PBEsol calculations in VASP 6.6.1 are used to find the biaxial strain in the (001) plane that gives ScGaN2 (P4/mmm) a density of 5.552 g/cm³. A result within 0.020 g/cm³ counts as a match. The settings that can be computed are 0, +1.5, +3 and +4.5 %.

First run: 5.663 g/cm³ at 0 %.

A value that is too high calls for a change of setting. It is known that stretching a crystal usually lowers its density. This points to +3 %. With +3 %, the value is 5.455 g/cm³.

A straight line through the last two runs reaches the target at about +1.6 %. The nearest available setting is +1.5 %. It gives 5.559 g/cm³.

The search ends here, after three runs. The result is within the tolerance.